Finding the strain along [001] under uniaxial stress that gives MnNiSb (half-Heusler) the Fermi velocity we want

This example shows how to search for the strain along [001] under uniaxial stress that brings the Fermi velocity of MnNiSb (half-Heusler) to 8.11 ×10⁵ m/s, within 0.01 ×10⁵ m/s. Each run is a PBEsol calculation in SIESTA. You cannot pick any setting you like, though. A run can be carried out at -1.2, 0, +1.2 and +2.4 % only.

At 0 %, the first run comes out at 8.08 ×10⁵ m/s.

This is below the target. To see which way to move, we need a second run, so we try +1.2 % and get 8.05 ×10⁵ m/s.

Using a linear estimate based on the last two runs, the target should lie at about -1.2 %. We try -1.2 %, the nearest available setting, which gives 8.11 ×10⁵ m/s.

This lies within the tolerance, so the search is finished after three runs.